# Biaxial strain in the (111) plane as a handle on the band gap of Si (diamond)

Using rev-vdW-DF2 in VASP 6.6.1, we vary the biaxial strain in the (111) plane for Si (diamond) until its band gap comes to 0.319 eV, within 0.010 eV. Only the settings 0, +1.5, +3 and +4.5 % are available for runs.

The first run, at +1.5 %, gives 0.509 eV. The value is above the target. Since one run gives no direction, we try +4.5 % next, which gives 0.315 eV. This is within the tolerance, so the search ends here. If we interpolate between the runs, 0.319 eV itself corresponds to about +4.44 %.